Strain along [110] under uniaxial stress as a handle on the volume per atom of Cu3AsS4 (P-43m)

What we want is the strain along [110] under uniaxial stress at which Cu3AsS4 (P-43m) has a volume per atom of 18.04 Å³, give or take 0.01 Å³. To find it, we run r2SCAN calculations in the unnamed code. Here the choice is fixed in advance: a run is possible at -2, -1, 0, +1 and +2 % and at no other setting.

At 0 %, the first calculation comes out at 18.18 Å³. So far the result is too high. We know that stretching a crystal usually gives it more volume. That points us to -2 %, which comes out at 18.04 Å³. Close enough to 18.04 Å³, and the search ends after two runs.